# Search for the pressure that gives K2Se (antifluorite) a target volume per atom

At which pressure does K2Se (antifluorite) have a volume per atom of 32.26 Å³? A deviation of up to 0.20 Å³ is accepted. The search uses PBEsol calculations run in ABINIT 10.8.3. Only the settings 0, 1, 2 and 3 GPa are available for runs.

The first run is made at 0 GPa. It gives 36.72 Å³. Status: the value is too high. Known relation: pressure lowers the volume per atom. Next setting: 2 GPa. Result: 33.45 Å³. By a straight line through the last two points, the target lies near 2.7 GPa. 3 GPa is the nearest setting available. It yields 32.27 Å³. The tolerance is met. The search concludes with three runs in total.

Below, the runs are listed in the order in which they were carried out.

```
pressure (GPa),volume per atom (Å³)
0,36.72
2,33.45
3,32.27
```